For RbPbI2Br (Pmmm), the task is to tune the pressure until the effective hole mass is 0.31 mₑ, within 0.01 mₑ. Each setting is calculated with optB88-vdW in SIESTA. Only the settings 0, 1.5, 3 and 6 GPa are available for runs.

At 0 GPa, the starting point, the result is 0.43 mₑ.

The first run already used the setting at the end of the range, and its value came out too high. Only settings on one side remain, so the next run used 3 GPa, which gave 0.31 mₑ. This is within the tolerance. The search ends at 3 GPa, with 0.31 mₑ, after two runs in total.